Finding the strain along [0001] under uniaxial stress at which NiBi (NiAs type) reaches a target density

Here the strain along [0001] under uniaxial stress is varied until the calculated density of NiBi (NiAs type) lies within 0.006 g/cm³ of 11.812 g/cm³. All runs use PBEsol in the unnamed plane-wave code. Runs are possible only at the following settings: -2, -1, 0, +1 and +2 %.

A first calculation at 0 % yields 11.778 g/cm³. The value obtained so far is too low. Because stretching a crystal usually lowers its density, the search moves to -1 %, which gives 11.811 g/cm³. This result lies within the tolerance around the target of 11.812 g/cm³, so the search stops here after two runs.